## Target minimum direct gap of Si3GeO8 (C2/m): search over the biaxial strain in the (100) plane

The aim is to find the biaxial strain in the (100) plane at which the minimum direct gap of Si3GeO8 (C2/m) reaches 3.536 eV within 0.030 eV. Each run uses LDA in SIESTA. All crystal structures had previously been relaxed using PBEsol. Only the settings -1.5, -0.75, 0, +0.75 and +1.5 % are available for calculation.

A first calculation at 0 % gives 3.680 eV. The value lies too high. To find which way to go, the next run is at -0.75 %, and it gives 3.827 eV. A linear estimate gives about +0.73 %. The nearest setting that can be used is +0.75 %. It gives 3.541 eV. The deviation from 3.536 eV is within the tolerance. In total, the search took three runs.

The runs described above are summarized below in the order in which they were performed.

```
strain (%)  minimum direct gap (eV)
0                             3.680
-0.75                         3.827
0.75                          3.541
```